**A target band gap among crystals of space group R32**

The aim is a crystal with a band gap of 2.4 eV, within 0.1 eV, chosen from 14 crystals of space group R32. Candidates are calculated one by one with PBEsol in Quantum ESPRESSO 7.5. The table below lists the mean nearest-neighbour distance of every candidate, taken from earlier calculations.

\begin{tabular}{lr}
\hline
candidate & mean nearest-neighbour distance (Å) \\
\hline
Ta2CuAgO6 & 2.0219 \\
Au5Sn & 2.8924 \\
LiP2HO6 & 1.6429 \\
KLiNb2S6 & 2.4714 \\
Ta2CuHgO6 & 2.0524 \\
ZnCdC2O6 & 1.4704 \\
SrAl2B2O7 & 1.5500 \\
Hf2ZnHgO6 & 2.0303 \\
LiTa2CuO6 & 1.9682 \\
MgGeO3 & 1.9311 \\
HfAl2PbO6 & 1.9698 \\
Be5Cd & 2.3333 \\
Mg5Pb & 3.1850 \\
Ru5Mo3 & 2.4916 \\
\hline
\end{tabular}

Earlier results tell me that, for crystals of space group R32, the band gap mostly goes down when the mean nearest-neighbour distance goes up. This guides which candidate I try next.

The first candidate is Ta2CuAgO6. It gives 0.8 eV. The value falls short, so I look for a smaller mean nearest-neighbour distance and pick SrAl2B2O7, at 1.5500 Å. Its result is 4.7 eV. From a linear estimate based on the last two results, the target should lie near a mean nearest-neighbour distance of 1.8283 Å. The closest remaining candidate is MgGeO3 (1.9311 Å). It gives 3.0 eV. The result is too high. The next candidate should have a larger mean nearest-neighbour distance, so I take HfAl2PbO6, with 1.9698 Å, and obtain 2.4 eV. That is within the tolerance, so this is the crystal I was looking for.